Among 9 crystals that contain copper, the aim is to find one with a mean nearest-neighbour distance of 2.452 Å, within 0.020 Å, by calculating the mean nearest-neighbour distance with PBEsol in GPAW for one candidate after another. Already known for each candidate is the mean atomic mass, given in the following table.

```
candidate      structure  mean atomic mass (u)
Al3Cu3Pt2          P-6m2                    83
Cu6GeSn             Pmm2                    72
HfTiCu2Ge2          Cmmm                    83
LuInCu2          Heusler                   104
AlCuSe2           Pmn2_1                    62
AlCoCu              Pmmm                    50
ZrCu           CsCl type                    77
ZnCoCu4Pb2Se8       Amm2                    89
InNiCuSn           F-43m                    89
```

For crystals that contain copper, earlier results indicate that the mean nearest-neighbour distance is mostly larger where the mean atomic mass is higher. The search uses this as a guide. Calculated first, ZrCu gives 2.793 Å. Next, because the value is too high, comes AlCuSe2, whose mean atomic mass of 62 u is lower. Its result is 2.360 Å. Next, because the value is too low, comes Cu6GeSn, whose mean atomic mass of 72 u is higher. Its result is 2.586 Å. Taken together, the results so far and the rule guiding the search place the sought crystal at a mean atomic mass between 62 u and 72 u. None of the candidates not yet computed falls in that range, so the search closes after three runs without a match. The nearest value came from AlCuSe2, at 2.360 Å.